The question addressed was at which pressure the bulk modulus of Al2Ru (Fddd) attains 197.1 GPa, within 2.0 GPa. It was answered by PBEsol calculations performed with Quantum ESPRESSO. Calculations can be performed only at the following settings: 0, 2, 4 and 8 GPa.

The first run, at 0 GPa, gave 179.8 GPa.

A value below the target was obtained in the first run, which used a setting at one end of the range. The search is therefore continued on the one remaining side, with 4 GPa. The result is 197.1 GPa.

The tolerance is met, and the search is concluded with two runs in total.